At which pressure does the maximum zone-centre phonon frequency without LO shift of BaTi2PbO6 (Amm2) reach 794.5 cm⁻¹, within 6.0 cm⁻¹? Calculations with PBEsol in VASP answer this. Calculations can be done at 0, 5, 10 and 20 GPa and at no other setting.

Starting at 0 GPa, the result is 681.6 cm⁻¹. A value that is too low at the outermost setting leaves a single direction open. The search therefore continues with 5 GPa and obtains 713.4 cm⁻¹.

The last two runs, joined by a straight line, point to about 17.8 GPa. At 20 GPa, the nearest setting available, the result is 797.9 cm⁻¹. The result lies close enough to 794.5 cm⁻¹, so the search stops after three runs.

All runs described in this section are collected in the following table in the order they were carried out.

```
pressure (GPa),"max. phonon at Γ, no LO shift (cm⁻¹)"
0,681.6
5,713.4
20,797.9
```